Runs with PBEsol in VASP search for the biaxial strain in the (0001) plane that brings the mean nearest-neighbour distance of TaNb4N5 (P-6m2) to 2.228 Å, within 0.001 Å. The available settings are 0, +0.5, +1 and +1.5 %, and nothing in between can be run.

The first run, at +1 %, gives 2.224 Å.

The value so far is too low. Since stretching a crystal usually moves its atoms apart, the next setting is +1.5 %. It gives 2.228 Å.

Close enough to 2.228 Å. The search stops after two runs.